Selecting among crystals that contain hafnium by band gap

Goal: a band gap of 1.58 eV, within 0.20 eV, among 10 crystals that contain hafnium. Candidates are run singly with r2SCANh in VASP 6.6.1. All structures had been relaxed with PBEsol before these calculations. The table gives the known mean atomic mass of every candidate.

<table>
<tr><th>candidate</th><th>mean atomic mass (u)</th></tr>
<tr><td>ZrHfO4 (Pc)</td><td>55.62</td></tr>
<tr><td>HfTiPb2O6 (P4mm)</td><td>73.68</td></tr>
<tr><td>HfTiO4 (P2/c)</td><td>48.39</td></tr>
<tr><td>HfPtSi (Pnma)</td><td>133.89</td></tr>
<tr><td>HfSnO4 (P-42_1m)</td><td>60.20</td></tr>
<tr><td>HfPbO3 (cubic perovskite)</td><td>86.74</td></tr>
<tr><td>ZrHf2Pb3O9 (Amm2)</td><td>80.92</td></tr>
<tr><td>ZrHf2TiO8 (I-4)</td><td>52.01</td></tr>
<tr><td>HfNiSn (half-Heusler)</td><td>118.63</td></tr>
<tr><td>HfTiPb2O6 (Amm2)</td><td>73.68</td></tr>
</table>

Among crystals that contain hafnium, a higher mean atomic mass has mostly gone with a smaller band gap in earlier results. The search uses this to choose candidates.

1. The first candidate is ZrHf2TiO8, with a band gap of 4.72 eV.
2. The result is above target. Next is HfNiSn, with a higher mean atomic mass of 118.63 u, giving 0.81 eV.
3. The value is too low. HfPbO3, whose mean atomic mass is lower at 86.74 u, gives 3.57 eV.

The results and the guiding rule place the required mean atomic mass between 86.74 u and 118.63 u, for a target of 1.58 eV. No remaining candidate has a mean atomic mass in that range, so the search ends here. The nearest value obtained was 0.81 eV, for HfNiSn.